Finding the biaxial strain in the (001) plane at which MgZnS2 (Cm) reaches a target minimum direct gap

To determine at which biaxial strain in the (001) plane the minimum direct gap of MgZnS2 (Cm) comes to 3.151 eV (within 0.020 eV), we performed a series of r2SCAN calculations with GPAW. Runs can be carried out only at -1.2, 0, +1.2 and +2.4 %, with no intermediate settings.

We began at 0 %, which yields 3.448 eV. Being too high, this value called for a second run to establish the direction, and at −1.2 % we find 3.465 eV. The last step went in the wrong direction, so the next run was made on the other side, at +2.4 %, giving 3.151 eV. This agrees with the target of 3.151 eV within the tolerance, and the search therefore ends here.